**Matching a desired density across crystals that contain carbon**

The aim was to identify, among 15 crystals that contain carbon, a crystal whose density is 7.0 g/cm³ to within 0.3 g/cm³, with each candidate calculated in turn by PBE in the unnamed code. For every candidate, the mean atomic mass was available beforehand and is given below.

```
candidate          mean atomic mass (u)
SiC (P-4)                          20.0
SiC4 (P6/mmm)                      15.2
KMoC (P4/nmm)                      49.0
BiC (WC type)                     110.5
Sn2C (I4/mmm)                      83.1
Li2B2C (I4/mmm)                     9.5
ZnC3 (Fd-3m)                       25.4
ZrC (Pm)                           51.6
Zr4Al2C (I4/mmm)                   61.6
B6C (R-3m)                         11.0
HfC (P6/mmm)                       95.3
KTe2C4 (P6/mmm)                    48.9
Na3GaC (P6_3/mmc)                  30.1
SnC2 (I4/mmm)                      47.6
BeC (Cmcm)                         10.5
```

In earlier results for crystals that contain carbon, crystals with a higher mean atomic mass mostly had a higher density as well, which guides the selection here. For the first candidate, HfC, the calculation gives 8.9 g/cm³. Being too high, this led us to a candidate with a lower mean atomic mass, namely Zr4Al2C (61.6 u), for which the calculation gives 5.0 g/cm³. On a linear estimate, the target should be met at a mean atomic mass near 78.9 u. Sn2C, with a mean atomic mass of 83.1 u, is the nearest of the remaining crystals and gives 6.9 g/cm³. This matches the target of 7.0 g/cm³ within the tolerance, so this crystal is the one in question.